Which of 11 crystals of space group Fm-3m has an effective electron mass of 1.19 mₑ, within 0.04 mₑ? Each candidate is calculated in turn. The calculations use PBEsol in VASP.

The table below shows the minimum direct gap for each candidate. These values come from earlier calculations.

<table>
<tr><th>candidate</th><th>minimum direct gap (eV)</th></tr>
<tr><td>Cs2KAsI6</td><td>2.301</td></tr>
<tr><td>Cs2CdPbBr6</td><td>2.499</td></tr>
<tr><td>Cs3Sb</td><td>1.103</td></tr>
<tr><td>SrCaTi2O6</td><td>1.835</td></tr>
<tr><td>Mg2ZrHfO6</td><td>0.779</td></tr>
<tr><td>Rb2KBiF6</td><td>4.749</td></tr>
<tr><td>Rb2TlBiCl6</td><td>1.732</td></tr>
<tr><td>La2ScInO6</td><td>2.889</td></tr>
<tr><td>Ag2SnCl6</td><td>1.509</td></tr>
<tr><td>Ca6TiO8</td><td>3.485</td></tr>
<tr><td>Li3YBr6</td><td>2.954</td></tr>
</table>

Earlier results cover crystals of space group Fm-3m. In them, a larger effective electron mass usually accompanies a larger minimum direct gap. That trend guides which candidate comes next.

The opening candidate is Mg2ZrHfO6, with a result of 0.24 mₑ.

The result is below the target. So a crystal with a larger minimum direct gap comes next: Cs2KAsI6, at 2.301 eV. It yields 0.35 mₑ.

That is too low. The next candidate has a larger minimum direct gap. It is Li3YBr6, with a minimum direct gap of 2.954 eV. It gives 0.43 mₑ.

Too low. The next pick is Rb2KBiF6, whose minimum direct gap is larger, at 4.749 eV. The result is 2.57 mₑ.

A linear estimate from the last two results points to a minimum direct gap near 3.591 eV. The closest candidate left is Ca6TiO8, with 3.485 eV. Its result is 1.30 mₑ.

No crystal was found. By the guiding rule, the minimum direct gap should lie between 2.954 eV and 3.485 eV. None of the remaining candidates has a minimum direct gap in that window. The nearest value was 1.30 mₑ, for Ca6TiO8. The target was 1.19 mₑ.